Calculations with r2SCAN in VASP 6.6.1 are used to locate the pressure at which TaNbSe5 (Cmcm) has a lattice parameter b of 11.39 Å, within 0.04 Å. Calculations are available only at 0, 1, 2 and 3 GPa.

The initial run is made at 0 GPa and gives 11.89 Å.

It is known that pressure usually shortens the lattice parameters. Given a result that is too high, the search continued with 2 GPa, which gave 11.42 Å.

This satisfies the tolerance around the target 11.39 Å, and the search concludes after two runs.